Using PBEsol in VASP, the biaxial strain in the (0001) plane was adjusted from run to run to bring the volume per atom of CaPbF4 (R-3m) to 14.99 Å³, within 0.03 Å³. The available settings are limited to -2, -1, 0, +1 and +2 %.

Starting at +2 %, the value obtained is 15.49 Å³. It is known that stretching a crystal usually gives it more volume. As the value at this point was too high, 0 % was chosen next and returned 15.20 Å³. A straight line through the last two runs reaches the target at about −1.4 %. The nearest available setting is −1 %, which gives 15.05 Å³. Moving further in the same direction, to −2 %, gives 14.91 Å³. Neither −2 % nor −1 % gives a result within the tolerance, although 14.99 Å³ lies between them. Of the two, −1 % is nearer, with 15.05 Å³. A linear estimate between the two results puts the target at about −1.4 %.

For reference, the runs are summarised below in the order in which they were performed.

```
strain (%),volume per atom (Å³)
2,15.49
0,15.20
-1,15.05
-2,14.91
```